Using SevenNet-l3i5 in SevenNet, we look for the biaxial strain in the (001) plane that brings the mean nearest-neighbour distance of Ta3Nb4VN8 (Cm) to 2.150 Å, with a tolerance of 0.003 Å. The available settings are limited to -2.4, -1.2, 0, +1.2 and +2.4 %.

At 0 %, the first calculation yields 2.188 Å. Our current value is too high, and stretching a crystal usually moves its atoms apart. The search therefore moves to -2.4 %, which gives 2.150 Å. That is within the tolerance, so the search ends here.